The task is to find, among 9 films that contain selenium, one with an electron affinity of 4.22 eV, to within 0.04 eV. Each candidate is calculated separately with LDA in GPAW.

Earlier calculations give the band gap for every candidate, as listed below.

\begin{tabular}{lrrr}
\hline
candidate & crystal structure & film & band gap (eV) \\
\hline
Cd2SeS(100) & Pmn2\_1 & 4.2 Å & 2.151 \\
Sc2GeTe3Se(010) & Imm2 & 5.7 Å & 0.341 \\
BeSe(110) & zinc blende & 7.2 Å & 2.417 \\
Sc2GeTe2Se2(100) & Imm2 & 8.3 Å & 0.339 \\
CdSe(10-10) & wurtzite & 11.1 Å & 1.044 \\
ZnCd2Te2Se(010) & Imm2 & 6.5 Å & 1.061 \\
GaCuSe2(110) & I-42d & 7.8 Å & 1.103 \\
GaCu2BSe4(100) & I-4 & 10.7 Å & 0.222 \\
ScIn3Te2Se2(100) & – & 8 Å, Se at the surface & 0.818 \\
\hline
\end{tabular}

Within films that contain selenium, the electron affinity has mostly been smaller where the band gap is larger, according to earlier results. This rule, limited to films that contain selenium, steers the choice of candidates.

First calculated is Sc2GeTe3Se(010), and the result is 4.46 eV.

Since the result lies above the target, we turn to a crystal with a larger band gap. This is ScIn3Te2Se2(100), at 0.818 eV, and it gives 4.90 eV.

Contrary to the rule of thumb, ScIn3Te2Se2(100) takes the value further from the target. Clearly the band gap is not the only factor, and we go on. Since the result lies above the target, we turn to a crystal with a larger band gap. This is Cd2SeS(100), at 2.151 eV, and it gives 4.00 eV.

That is too low, so the next candidate has a smaller band gap: ZnCd2Te2Se(010), with 1.061 eV. It gives 4.23 eV.

This crystal is the one that was looked for, so the search ends here.